The question is at which biaxial strain in the (100) plane the band gap of ZnSiAs2 (I-42d) equals 0.957 eV, to within 0.010 eV. It is answered by PBEsol+U calculations carried out in VASP 6.6.1. Runs are available only at the following settings: -3, -2, -1 and 0 %.

First run: setting 0 %, result 1.051 eV.

First run: boundary setting, value too high. Consequently only one direction is open. The next run, with -2 %, returns 0.869 eV.

From a linear estimate the target lies at about -1.0 %. At -1 %, the nearest available setting, the value is 0.962 eV.

This value lies within the tolerance around the target of 0.957 eV, so the search stops here.

All runs described above are listed below in order of execution.

| strain (%) | band gap (eV) |
|---|---|
| 0 | 1.051 |
| -2 | 0.869 |
| -1 | 0.962 |